Finding a target electron affinity within films with (100) faces

Here I try to find, out of 14 films with (100) faces, one whose electron affinity is 4.182 eV within 0.100 eV. Each candidate is calculated separately with r2SCAN in GPAW.

I list below the band gap of each candidate, as known from earlier calculations.

```
candidate        crystal structure              film  band gap (eV)
NaHS(100)                   P2_1/m            11.3 Å          3.608
AlIn2SbAs2(100)               Imm2             6.4 Å          0.533
AlInTl2Se4(100)              I-42m             4.0 Å          1.363
Al3As2P(100)                 I-4m2            10.0 Å          1.203
CsAuO(100)                    Cmcm             8.7 Å          1.460
PbHBrO(100)                   Pnma             3.6 Å          3.056
SiSn(100)                     Imm2   6.3 Å, H-capped          1.592
ZnSn2O3(100)                  C2/m             4.4 Å          0.950
BaH2(100)                     Pnma            16.6 Å          3.226
CuBiSeO(100)                P4/nmm             3.9 Å          0.582
GaIn4As5(100)                  I-4            19.0 Å          0.964
AlGa2SbAs2(100)              I-4m2             4.1 Å          1.415
InHO2(100)                  Pmn2_1             8.3 Å          2.028
SiGe2(100)                    C2/m  11.9 Å, H-capped          1.223
```

For films with (100) faces, a larger band gap has mostly gone with a smaller electron affinity in earlier results, and this guided my choice. The first candidate is AlInTl2Se4(100), with an electron affinity of 4.496 eV. That is too high, so I take a crystal with a larger band gap next: CsAuO(100), with 1.460 eV. It gives 1.552 eV. To bring the value up, I pick AlGa2SbAs2(100), with a smaller band gap (1.415 eV), and get 3.757 eV. I am ending the search without a match. From the results so far and the rule that guided the search, the crystal I want should have a band gap between 1.363 eV and 1.415 eV, but none of the untried candidates falls in that range. The closest result was that of AlInTl2Se4(100), at 4.496 eV.